At what biaxial strain in its plane does GeSnPCl (single layer) have a film height of 8.287 Å, within 0.005 Å? Calculations with PBEsol in GPAW 26.7.0 answer this. Calculations are available only at the following settings: 0, +0.75, +1.5 and +2.25 %.

Starting at +0.75 % yields 8.249 Å. This is too low. A single run does not show which way to go, so a second run is made at +1.5 %. It gives 8.214 Å. The last two runs, joined by a straight line, point to roughly −0.06 %. 0 % is the closest setting available and yields 8.286 Å. The search is complete after three runs, since the result lies within the tolerance.

For reference, the runs appear here in the order in which they were made.

| strain (%) | height (Å) |
|---|---|
| 0.75 | 8.249 |
| 1.5 | 8.214 |
| 0 | 8.286 |